# Searching crystals of space group Pm that contain antimony for a target longitudinal speed of sound

The aim is to find, among 10 crystals of space group Pm that contain antimony, one with a longitudinal speed of sound of 3.84 km/s (tolerance 0.06 km/s). Candidates are calculated one by one using PET-OMAD-S in UPET. Each candidate's mean atomic mass, known in advance, is as follows.

| candidate | mean atomic mass (u) |
|---|---|
| AlIn5Sb4AsN | 98.1 |
| AlIn5Sb4N2 | 93.0 |
| Al3GaSb3P | 68.4 |
| Al7InSb3As2P3 | 57.0 |
| Al2GaInSb4 | 90.7 |
| Al3SbAs3P | 57.3 |
| Al8Sb3As2P3 | 51.5 |
| AlSb3As3P | 81.0 |
| Al2Ga2SbAs3 | 67.5 |
| Al3GaSb4 | 79.7 |

For crystals of space group Pm that contain antimony, earlier results link a higher mean atomic mass to a lower longitudinal speed of sound in most cases, so candidates were chosen with this in mind.

The first candidate is AlIn5Sb4AsN, with a longitudinal speed of sound of 3.67 km/s. To bring the value up, a candidate with a lower mean atomic mass is needed. AlIn5Sb4N2, whose mean atomic mass is 93.0 u, gives 3.74 km/s. Taking the last two results as points on a straight line places the target at a mean atomic mass near 85.7 u. With 81.0 u, AlSb3As3P is the nearest remaining candidate. It gives 3.75 km/s. Too low. Moving to a lower mean atomic mass, the search takes Al3GaSb4, at 79.7 u, which returns 4.33 km/s. The search ended without a match. On the results gathered and the rule that guided the search, the wanted crystal should have a mean atomic mass between 79.7 u and 81.0 u, but none of the untried candidates falls in that range. The closest result was that of AlSb3As3P, at 3.75 km/s.